For HgTe (zinc blende), the thickness of a film with (110) faces giving a band gap of 0.71 eV (within 0.05 eV) is determined by a series of SCAN runs in VASP. Structures relaxed previously with PBE were used for these calculations. Calculations are available for 4.7, 7.1, 9.4 and 11.8 Å only.

A first run at 4.7 Å gives 1.26 eV. Since the value at the extreme setting was already too high, the search is limited to the settings on one side. 7.1 Å is tried next and gives 0.71 eV. This is within the tolerance, and the search is ended.